W2Mo2Se5S3 (P3m1): mean nearest-neighbour distance against biaxial strain in the (0001) plane

For W2Mo2Se5S3 (P3m1), the mean nearest-neighbour distance depends on the biaxial strain in the (0001) plane. This search finds the biaxial strain in the (0001) plane that gives a mean nearest-neighbour distance of 2.481 Å, within 0.001 Å. The calculations are done with PBE+D3(BJ) in VASP. The available settings are limited to -1.6, -0.8, 0, +0.8 and +1.6 %.

Run one uses 0 %. It yields 2.469 Å. The value so far is too low. Since stretching a crystal usually moves its atoms apart, the next setting is taken from the side this points to. That setting is +0.8 %. It gives 2.475 Å. The linear estimate through the two latest points is +1.60 %. Rounded to an available setting, this is +1.6 %. The calculation there gives 2.481 Å. The result matches the target of 2.481 Å within the tolerance. No further runs are needed.